### Searching crystals that contain zinc for a given Debye temperature

The candidates are 10 crystals that contain zinc. The goal is a Debye temperature of 356.31 K, within 20.00 K. Each candidate is calculated separately with PBEsol in the unnamed code.

For each candidate, the volume per atom is already known from earlier calculations. The table shows these values.

```
candidate           structure  volume per atom (Å³)
ZnAlAsS                   R3m                21.055
Zn2Cd3Te3S2               R3m                27.763
Ca3ZnO4                P4/mmm                12.646
Mn2ZnO6                 P-31m                 9.492
Zn4SiGe3O12                R3                 9.268
Zn2CdHgSe4                R3m                25.331
Zn2Cd3Te5                 R3m                31.607
KZnF3        cubic perovskite                13.309
Zn2Cd2SeS3               P3m1                22.650
MgZnCd2Te4               Amm2                32.309
```

Earlier results cover crystals that contain zinc. They show that a larger volume per atom mostly comes with a lower Debye temperature. The workflow uses this to pick candidates. The first candidate is Zn2CdHgSe4. Its Debye temperature comes out as 201.13 K. This result is too low. The next candidate therefore has a smaller volume per atom. It is ZnAlAsS, with a volume per atom of 21.055 Å³. Its result is 368.07 K. The sought crystal has been found. No further candidates are checked.